At which strain along [010] under uniaxial stress does the volume per atom of W5Si9Ge (Imm2) attain 13.436 Å³, within a tolerance of 0.010 Å³? This question is addressed by PET-OMAD-S calculations in UPET. Calculations could be carried out only at -3.6, -2.4, -1.2 and 0 %.

The search starts at -2.4 % and returns 13.344 Å³. The value obtained so far is too low. Since stretching a crystal usually gives it more volume, the next run used 0 %, which gave 13.528 Å³. A linear estimate based on the last two runs places the target near -1.2 %. The closest available setting is -1.2 %, which yields 13.435 Å³. With this result inside the tolerance, the search is complete after three runs in total.

The following table summarises all runs in the order in which they were performed.

| strain (%) | volume per atom (Å³) |
|---|---|
| -2.4 | 13.344 |
| 0 | 13.528 |
| -1.2 | 13.435 |